Among crystals of two elements: a crystal with a target maximum atomic spin moment

A maximum atomic spin moment of 2.1 μB is wanted, within 0.1 μB. The candidates are 14 crystals of two elements. Each is calculated in turn, with PBEsol in the unnamed plane-wave code.

Earlier work provides density of states near the Fermi level for each candidate, as listed in the following table.

```
candidate,DOS within 0.2 eV of the Fermi level (states/eV per atom)
Ni7Au (Fm-3m),1.68
Fe4N (P-43m),1.19
CrNi3 (R-3m),1.49
Ni7Pd (C2/m),1.61
MnW (Cmm2),1.02
ErV (WC type),3.50
FeCo (Imma),0.69
FeCo3 (P4/mmm),1.07
TiCu7 (Fm-3m),0.72
GdAs (rock salt),0.11
Fe2Ni (Immm),0.83
MnZn3 (Cu3Au type),0.55
Mn2Fe3 (C2/m),1.26
CoPt (CsCl type),1.68
```

Earlier results for crystals of two elements show that those with a higher density of states near the Fermi level mostly have a smaller maximum atomic spin moment. This is used to guide the choice.

A first calculation is made for GdAs. It gives 6.9 μB. The value is too high. The next candidate, Ni7Au, has a higher density of states near the Fermi level (1.68 states/eV per atom). For it, 0.7 μB is obtained. The last two results are joined by a straight line. It meets the target near a density of states near the Fermi level of 1.33 states/eV per atom. So Mn2Fe3 is taken, at 1.26 states/eV per atom, and gives 2.1 μB. With this crystal, the search is complete after three runs.